The aim is to find the pressure at which the Fermi velocity of Nb (bcc) reaches 5.946 ×10⁵ m/s, to within 0.020 ×10⁵ m/s. This is answered with PBE calculations in CP2K 2026.2. Runs may be carried out at 0, 4, 8 and 16 GPa, and at no other settings.

The first run, at 0 GPa, gives 5.528 ×10⁵ m/s.

The first run was made at one end of the range of settings, and its value came out too low. Only settings on one side of it therefore remain, so 8 GPa was run next, giving 5.749 ×10⁵ m/s.

On a linear estimate from the two most recent runs, the target lies near 15.1 GPa. A run at 16 GPa, the nearest available setting, gives 5.934 ×10⁵ m/s.

This falls within tolerance, so the search is complete after three runs.